## Mean nearest-neighbour distance of InSb (zinc blende) as a function of share of Sb replaced by Bi: locating a target value

Using the unnamed code with HSE06, a series of runs is made to locate the share of Sb replaced by Bi at which the mean nearest-neighbour distance of InSb (zinc blende) matches 2.852 Å to within 0.004 Å. The available runs are restricted to 0, 25, 50, 75 and 100 %.

Run one is made at 75 % and gives 2.880 Å. Too high so far. A second run, needed to establish the direction, is made at 25 % and returns 2.851 Å. That lies within tolerance of the target of 2.852 Å, and the search stops after two runs. If the runs are interpolated, 2.852 Å itself would be reached at about 26.7 %.